## Which biaxial strain in the (0001) plane gives IrMo (R-3m) the volume per atom we want?

At which biaxial strain in the (0001) plane does the volume per atom of IrMo (R-3m) reach 15.79 Å³, within 0.05 Å³? I answer this with r2SCAN calculations in the unnamed code. I can only run the calculations at 0, +1.5, +3 and +4.5 %, so the answer must be picked from these settings.

My first run, at 0 %, gives 14.80 Å³. With the value too low, I look at what we know: stretching a crystal usually gives it more volume. This points me to +1.5 %, and that run gives 15.13 Å³.

I fit a straight line to the last two runs and read off about +4.5 %. The run at +4.5 %, the nearest available setting, gives 15.78 Å³. The result lies within the tolerance, so I am done after three runs.